This entry tracks a search for the strain along [110] under uniaxial stress that brings the volume per atom of AlP (zinc blende) to 20.68 Å³, within 0.02 Å³, using r2SCAN calculations in the unnamed code. Calculations are available only at the following settings: 0, +1.2, +2.4 and +3.6 %.

A first calculation at +3.6 % yields 20.90 Å³. The value so far is too high. Since stretching a crystal usually gives it more volume, the next setting to try is +2.4 %, which gives 20.79 Å³. From the last two runs, a linear estimate places the target at about +1.2 %. At +1.2 %, the closest available setting, the result is 20.68 Å³. That is close enough to the target of 20.68 Å³, and the search ends.